Screening crystals of space group C2/m by density of states near the Fermi level

This entry follows a search among 15 crystals of space group C2/m for a density of states near the Fermi level of 0.799 states/eV per atom, to within 0.020 states/eV per atom. Each candidate was calculated in turn with r2SCAN+rVV10 in the unnamed code. The table lists the volume per atom of the candidates, as obtained in earlier calculations.

```
candidate  volume per atom (Å³)
Zr2TiTe6                 29.770
Ga4Te3S3                 24.023
Ti2MoSe6                 21.209
NiSbS3                   19.236
TaAg5                    16.910
SiGePb                   26.698
In4Te3S3                 27.832
Al5Ni                    14.447
Ti2TaSe6                 22.123
TaPt5                    15.352
TaPt2S6                  20.050
TaCo5                    11.626
PtMoS4                   18.794
Ga4Ni3                   14.038
Zr2TaS6                  21.566
```

For crystals of space group C2/m, previous calculations suggest a simple rule: where the volume per atom is larger, the density of states near the Fermi level is mostly lower. The next candidate is picked accordingly.

First in line is Ti2MoSe6. Its density of states near the Fermi level is 0.550 states/eV per atom. Too low, so we looked for a smaller volume per atom. The choice is Al5Ni, whose volume per atom is 14.447 Å³, and the result is 0.363 states/eV per atom. The result for Al5Ni moved away from the target, against the rule of thumb, so the volume per atom is not all that matters. The search continues. Since the value is too low, the next candidate should have a smaller volume per atom. That is TaCo5, at 11.626 Å³, and it yields 0.810 states/eV per atom. This crystal meets the target of 0.799 states/eV per atom and is the one we wanted. The search took three runs.